I am looking for a crystal among 13 crystals that contain arsenic whose estimated Vickers hardness is 2.9 GPa, within 0.1 GPa. Each candidate is calculated in turn with GFN1-xTB in tblite. Below, the candidates are listed with their mean nearest-neighbour distance, taken from earlier calculations.

| candidate | mean nearest-neighbour distance (Å) |
|---|---|
| Al3AsP2 (P3m1) | 2.389 |
| Al4SbAsP2 (Pmm2) | 2.399 |
| Al4As3P (P-4m2) | 2.401 |
| Al3GaAs2P2 (Pm) | 2.389 |
| Al2AsP (I-42d) | 2.389 |
| Al2Ga3As4P (R3m) | 2.432 |
| AlGa4As4N (R3m) | 2.335 |
| Al2GaAs3 (Cc) | 2.429 |
| Al5AsP4 (Imm2) | 2.392 |
| Al5As4P (Cm) | 2.395 |
| Al2In3As3P2 (R3m) | 2.476 |
| Al3AsP2 (Cc) | 2.389 |
| Ga2In2AsP3 (Cmm2) | 2.460 |

The choice is guided by earlier results for crystals that contain arsenic. In these, crystals with a larger mean nearest-neighbour distance mostly have a lower estimated Vickers hardness.

The calculation for Al2Ga3As4P, the first candidate, gives 4.6 GPa.

Too high, so I pick Al2In3As3P2, whose mean nearest-neighbour distance is larger at 2.476 Å. Its result is 2.9 GPa.

That matches the target of 2.9 GPa, and the search stops after two runs.